Among 8 crystals of space group Imm2 that contain carbon I want to find one with a density of states near the Fermi level of 0.375 states/eV per atom, within 0.004 states/eV per atom. The density of states near the Fermi level is computed with optB86b-vdW in VASP for one candidate after another. The geometries used here come from an earlier relaxation with PBEsol, which is a different method.

What I have to start with is the mean atomic mass of each candidate, listed below.

| candidate | mean atomic mass (u) |
|---|---|
| Ti2MoCN2 | 38.62 |
| Si2Ge2PbC | 70.11 |
| Ti2VCN2 | 31.12 |
| HfSi2Ge2C | 65.32 |
| HfTi2CN2 | 52.37 |
| NbSi2Ge2C | 51.06 |
| Si2Ge2SnC | 55.36 |
| TaSi2Ge2C | 65.73 |

Earlier results for crystals of space group Imm2 that contain carbon show that those with a higher mean atomic mass mostly have a lower density of states near the Fermi level. I use this to guide my choice.

The first candidate is Ti2VCN2. It gives 0.461 states/eV per atom. That is too high, so I turn to a crystal with a higher mean atomic mass: NbSi2Ge2C, at 51.06 u. It gives 0.376 states/eV per atom. That is within the tolerance, so this is the crystal I was looking for.